Among 13 crystals that contain lanthanum, one with a density of states near the Fermi level of 0.388 states/eV per atom, within 0.010 states/eV per atom, is sought. Candidates are calculated one at a time with r2SCAN in VASP 6.6.1.

Earlier calculations supply the mean nearest-neighbour distance of the candidates, which the table below collects.

| candidate | mean nearest-neighbour distance (Å) |
|---|---|
| LaPd2Sb2 (P4/nmm) | 2.804 |
| LaNi2PbS6 (Fm-3m) | 2.466 |
| LaInAg2 (Heusler) | 3.117 |
| LaPt3B (P6/mmm) | 2.426 |
| LaCu2 (P6/mmm) | 2.705 |
| LaAl2As2 (P-3m1) | 2.629 |
| RbLaAs (Imm2) | 3.129 |
| LaZrAl8 (C2/m) | 2.668 |
| KLaAs (Imm2) | 3.123 |
| CsLaPb2O6 (P4/mmm) | 2.307 |
| KLaNb2O6 (P4/mmm) | 2.170 |
| Ca7La (P-6m2) | 3.891 |
| La2HfTe2N2 (P-6m2) | 2.585 |

The choice is guided by earlier results for crystals that contain lanthanum, in which the density of states near the Fermi level is mostly higher where the mean nearest-neighbour distance is larger.

For KLaNb2O6, the first candidate, the density of states near the Fermi level comes out as 0.286 states/eV per atom.

Since the result is too low, CsLaPb2O6 is taken next, with its larger mean nearest-neighbour distance of 2.307 Å. It gives 0.217 states/eV per atom.

Contrary to the rule of thumb, CsLaPb2O6 lies further from the target, which shows that the mean nearest-neighbour distance does not decide alone. The search continues. Since the result is too low, LaAl2As2 is taken next, with its larger mean nearest-neighbour distance of 2.629 Å. It gives 0.575 states/eV per atom.

A linear estimate from the last two results places the target near a mean nearest-neighbour distance of 2.461 Å. The closest remaining candidate is LaNi2PbS6 (2.466 Å), which gives 0.581 states/eV per atom.

Against expectation from the mean nearest-neighbour distance, the result for LaNi2PbS6 lies further from the target. Further candidates follow. Since the result is too high, LaPt3B is taken next, with its smaller mean nearest-neighbour distance of 2.426 Å. It gives 0.391 states/eV per atom.

This crystal is therefore the one sought, found after five runs.